This part asks at which biaxial strain in the (0001) plane the volume per atom of ZrHf4C5 (R-3m) comes to 13.036 Å³, with a tolerance of 0.040 Å³. To answer this, calculations were run with PBE in VASP. It should be kept in mind that runs are possible only at -2, -1, 0, +1 and +2 %.

The first run, at 0 %, gives 12.648 Å³. Because stretching a crystal usually gives it more volume, and the value at this point is too low, it makes sense to move to +2 %. This run gave 13.019 Å³. This meets the target of 13.036 Å³ within the tolerance, and the search ends.